# Mean nearest-neighbour distance of Ta2PdSe3S3 (single layer) as a function of share of Se replaced by Te

Task: find the share of Se replaced by Te at which Ta2PdSe3S3 (single layer) has a mean nearest-neighbour distance of 2.515 Å, within 0.003 Å. The runs use MACE-MPA-0 in MACE 0.3.16. We can run the calculation at 0, 33.3, 66.7 and 100 % only.

The calculation at 100 % comes first. It gives 2.535 Å. Run one used an end setting and came out too high. That leaves settings on one side only. Next is 33.3 %, which gives 2.485 Å. The last two runs give a straight line. It reaches the target at about 73 %. We run at 66.7 %, the nearest setting, and get 2.514 Å. This is within the tolerance of the target value. We stop here after three runs.